# Crystals that contain phosphorus: looking for a chosen shear modulus

The aim is to find, among 11 crystals that contain phosphorus, one whose shear modulus is 67.05 GPa to within 3.00 GPa. Each candidate is calculated in turn with PBEsol, using VASP 6.6.1.

We already have the volume per atom for all candidates from earlier calculations. Here they are:

```
candidate   structure  volume per atom (Å³)
Ga4SbAs2P       P-42m                23.403
CsK2P         Heusler                32.588
GaP          P4_2/mnm                21.202
AlGa4P5           R3m                20.160
Al4SbAsP2        Pmm2                23.045
TaNb2P3            Cc                15.509
AlGa5As3P3       Pmm2                21.384
Y2PS           P4/mmm                21.152
B3SbAsP          P3m1                14.331
In3As2P          Imm2                27.254
Al6As5P            Cm                22.484
```

Past results for crystals that contain phosphorus point the way: a larger volume per atom has mostly come with a lower shear modulus, and the choice follows from that. Our first calculation is for CsK2P and gives 8.80 GPa. That is too low, so a crystal with a smaller volume per atom is next: Al4SbAsP2, whose volume per atom is 23.045 Å³. It gives 38.90 GPa. Below the target. Y2PS has a smaller volume per atom, 21.152 Å³, and gives 65.63 GPa. So this is the one, and no further candidates need checking.